**Control of the electron affinity of ScAlCl6 (single layer) by the biaxial strain in its plane**

The electron affinity of ScAlCl6 (single layer) should reach 4.39 eV, within 0.01 eV. The biaxial strain in its plane needed for this is found from LDA calculations in CP2K 2026.2. Calculations are available only at the following settings: 0, +0.75, +1.5 and +3 %.

The search begins at +3 %, with a result of 4.50 eV. Because the first setting lay at the limit of the range and the value came out too high, only one side is left to search. The run at +1.5 % gives 4.39 eV. The target of 4.39 eV is thus met within the tolerance, and the search stops here.